**Picking one of the crystals that contain magnesium by its band gap**

Here the question was which of 12 crystals that contain magnesium reaches a band gap of 2.30 eV, to within 0.20 eV. The candidates were done one after another with PBE in the unnamed plane-wave code.

The table below gives the mean atomic mass of each candidate, which was known in advance.

<table>
<tr><th>candidate</th><th>structure</th><th>mean atomic mass (u)</th></tr>
<tr><td>La3Mg3Ga2Tl</td><td>P-6</td><td>92.61</td></tr>
<tr><td>MgZn3Cd8Pd2Pt2</td><td>Fmm2</td><td>107.67</td></tr>
<tr><td>Li2MgZnAg4</td><td>R-3m</td><td>66.88</td></tr>
<tr><td>MgZnTe2</td><td>P4/mmm</td><td>86.22</td></tr>
<tr><td>Mg2TiO4</td><td>spinel</td><td>22.92</td></tr>
<tr><td>La6MgIn</td><td>Cm</td><td>121.57</td></tr>
<tr><td>MgWO4</td><td>I4_1/amd</td><td>45.36</td></tr>
<tr><td>Mg2Hg2SeS3</td><td>R3m</td><td>78.12</td></tr>
<tr><td>Mg2ZnSe2S</td><td>I-4m2</td><td>50.67</td></tr>
<tr><td>Mg4Cd3O7</td><td>R-3m</td><td>39.03</td></tr>
<tr><td>Mg3Al2Pd3</td><td>Pmm2</td><td>55.77</td></tr>
<tr><td>MgBe3O4</td><td>P3m1</td><td>14.42</td></tr>
</table>

For crystals that contain magnesium, earlier results suggest a trend: the mean atomic mass and the band gap tend to move in opposite directions, so those with a higher mean atomic mass mostly have a smaller band gap. This guides which one to pick.

The first candidate is Mg3Al2Pd3, and its band gap comes out at 0.00 eV. The value is too low. Going to a lower mean atomic mass leads to Mg2TiO4 at 22.92 u, which gives 4.45 eV. The last two results, joined by a straight line, reach the target at a mean atomic mass near 38.79 u. Mg4Cd3O7 is the nearest remaining candidate, at 39.03 u, and comes out at 0.75 eV. So the search ends here with no hit. It is worth seeing how that conclusion is reached. The results and the guiding rule together say the wanted crystal should have a mean atomic mass between 22.92 u and 39.03 u, and when I checked the candidates we had not run yet, none of them fell between those values. The closest result was Mg4Cd3O7's, at 0.75 eV.